We want the minimum direct gap of GaN (wurtzite) to come to 1.480 eV, within 0.020 eV, by changing the biaxial strain in the (0001) plane. Calculations with PBE in FLEUR MaX-R8.1 show when it does. Keep in mind that runs can be done at -2, -1, 0, +1 and +2 % and nowhere in between.

The first run, at 0 %, gives 1.727 eV.

We are too high, and a single run says nothing about the direction. So we also run at +2 %, which gives 1.486 eV. That is close enough to the target of 1.480 eV, and we are done after two runs.